## A search by net spin moment per atom among crystals that contain platinum

We search 12 crystals that contain platinum for a net spin moment per atom of 1.4 μB, within 0.1 μB. The calculations use PBEsol+SOC in VASP. One candidate is done at a time. The geometries come from an earlier relaxation with PBEsol.

Earlier calculations give the density of states near the Fermi level of each candidate:

```
candidate           DOS within 0.2 eV of the Fermi level (states/eV per atom)
FePt (P4/mmm)                                                             0.7
CoPt (P4/mmm)                                                             1.2
Co3Pt2 (P-3m1)                                                            1.0
CoPt3 (Cu3Au type)                                                        1.4
Ni3Pt (Cu3Au type)                                                        1.7
Co7Pt (Fm-3m)                                                             1.2
Ni2Pt (CdI2 type)                                                         1.6
Mn2PdPt (Pmmm)                                                            0.5
CoCuPdPt (Pmmm)                                                           1.3
FeCo2Pt (P4/mmm)                                                          1.1
FeCoNiPt (Pmmm)                                                           0.7
Co2NiPt (P4/mmm)                                                          1.1
```

In crystals that contain platinum, the net spin moment per atom is mostly smaller where the density of states near the Fermi level is higher. Earlier results show this, and we use it to choose.

1. Start with FeCo2Pt. Result: 1.6 μB.
2. Too high. Next comes a crystal with a higher density of states near the Fermi level, Co7Pt (1.2 states/eV per atom). Result: 1.5 μB.

That is close enough to 1.4 μB. This crystal is the answer.